**AuPt (R-3m): finding the biaxial strain in the (0001) plane that gives the wanted density**

The question here is which biaxial strain in the (0001) plane gives AuPt (R-3m) a density of 20.10 g/cm³, within 0.03 g/cm³. I calculated it with PBEsol in GPAW 26.7.0. Runs are possible at -1.6, -0.8, 0, +0.8 and +1.6 % and at no other settings.

I began with 0 % and got 20.22 g/cm³. The result so far is too high. Since stretching a crystal usually lowers its density, I moved to +1.6 %, which gives 19.95 g/cm³. The linear estimate from the last two points is about +0.71 %. I ran the closest available setting, +0.8 %, and got 20.08 g/cm³. The target of 20.10 g/cm³ is met within the tolerance, and the search stops.